Biaxial strain in the (0001) plane as a control parameter for the band gap of Zr3Ge3N8 (R3)

The aim was to identify the biaxial strain in the (0001) plane at which Zr3Ge3N8 (R3) has a band gap of 2.76 eV, within 0.02 eV. To this end, r2SCAN calculations were carried out with VASP. The search is limited to the values -2, -1, 0, +1 and +2 %, at which calculations can be performed.

A first run at 0 % gave 2.59 eV.

The first result is below the target, so a second point at -2 % was calculated to find the direction of change. A value of 2.76 eV was obtained.

With this value, the target is reproduced within the tolerance, and the search was terminated.